# Finding the pressure that gives NbPtS4 (C2/m) the lattice parameter b I want

To find the pressure at which NbPtS4 (C2/m) has a lattice parameter b of 3.4709 Å (within 0.0010 Å), I ran a series of PBE+D3(BJ) calculations with VASP. The choice is restricted to 0, 0.5, 1 and 1.5 GPa, since those are the only settings at which runs can be made.

At 0 GPa, the first result is 3.4802 Å. The value so far is too high, and since pressure usually shortens the lattice parameters, the next setting to try is 1 GPa, which gives 3.4678 Å. The target is bracketed by the runs at 0 GPa and 1 GPa. Trying 0.5 GPa, which lies between the two, gives 3.4738 Å. Since 0.5 GPa and 1 GPa are neighbours and their results fall on either side of 3.4709 Å, there is no setting left between them to try. Neither is within the tolerance, so the best we can report is 0.5 GPa with 3.4738 Å, along with a linear estimate of about 0.74 GPa for where the target would be reached.

The table below lists every run from the steps above, in the order they were carried out.

```
pressure (GPa)	b (Å)
0	3.4802
1	3.4678
0.5	3.4738
```